At which biaxial strain in the (100) plane does the density of WSn3O8 (Pmmm) reach 7.578 g/cm³, within 0.007 g/cm³? We answer this with PET-OMAD-S calculations in UPET 0.3.1. Only the settings -0.5, 0, +0.5 and +1 % are admissible for the calculations.

We start at 0 % and obtain 7.625 g/cm³. +1 % is chosen next because the value is too high and stretching a crystal usually lowers its density. This run gives 7.529 g/cm³. Drawing a straight line through the last two results points to about +0.49 %. The run at +0.5 %, closest to this, gives 7.578 g/cm³. This value falls inside the tolerance, which concludes the search.